The question is at what pressure the lattice parameter a of Li2GaAu (F-43m) equals 5.833 Å, give or take 0.020 Å. Each run is a PET-OMAD-S calculation in UPET. The available settings are 0, 5, 10 and 15 GPa, and no others.

At 0 GPa, the result is 6.136 Å. The value so far is too high. Since pressure usually shortens the lattice parameters, the next setting to try is 10 GPa. It gives 5.908 Å.

A linear estimate from the last two points puts the target near 13.3 GPa. We run the closest available setting, 15 GPa, and get 5.828 Å. Close enough to the target of 5.833 Å. The search ends after three runs.

Every calculation mentioned above appears below, in running order.

| pressure (GPa) | a (Å) |
|---|---|
| 0 | 6.136 |
| 10 | 5.908 |
| 15 | 5.828 |